To find the pressure at which the minimum direct gap of AlP (wurtzite) is 3.45 eV, within 0.01 eV, I ran a series of calculations with G0W0@PBE in ABINIT. The crystal structures themselves had been relaxed beforehand with PBEsol. I should add that I can only run the calculations at 0, 2, 4 and 8 GPa and at nothing in between.

I started at 8 GPa and got 3.58 eV. Since the starting run sat at the extreme end of the range and its result was already too high, the search could only move the other way. I tried 2 GPa next and got 3.37 eV. The last two runs, joined by a straight line, point to about 4.3 GPa. I ran the nearest setting available, 4 GPa, which came out at 3.45 eV. Since this lies within the tolerance, the search was complete after three runs.